A value of the pressure is sought for which Si (diamond) has a density of 2.35 g/cm³, within 0.01 g/cm³. The density is calculated with r2SCAN using the unnamed plane-wave code. No settings other than 0, 1.8, 3, 9, 18 and 50 GPa are available for runs.

At 0 GPa, a value of 2.31 g/cm³ is obtained.

So far the value is too low. It is known that pressure raises the density, and the search is therefore moved to 1.8 GPa, where 2.35 g/cm³ results. With this result inside the tolerance, the search is complete after two runs.